## Searching among crystals of space group C2/m for a given effective hole mass

Which of 12 crystals of space group C2/m has an effective hole mass of 0.479 mₑ, within 0.060 mₑ? The effective hole mass is calculated with LDA in SIESTA, one candidate at a time. The band gap of each candidate is known from earlier calculations:

```
candidate	band gap (eV)
YScAl2N4	0.58
Ga2SeS	1.04
KTl2Bi3S6	0.58
GeSnBi4Te8	0.32
Li2P3	0.70
Si3GeO8	3.80
AlIn3N4	0.84
Mg5ZnO6	3.79
TaNO	2.18
Sc4InN5	0.63
NbAlO4	3.43
CaMgSe2	2.24
```

Earlier results for crystals of space group C2/m show that those with a larger band gap mostly have a larger effective hole mass. This guides the choice of candidates.

The calculation for KTl2Bi3S6, the first candidate, yields 0.321 mₑ. The result is below the target. We move to a larger band gap and take AlIn3N4 (0.84 eV), which gives 0.854 mₑ. A straight line through the last two results puts the target at a band gap of about 0.66 eV. Nearest among the rest is Sc4InN5 (0.63 eV), which gives 0.515 mₑ. This is the crystal that was looked for. Total: three runs.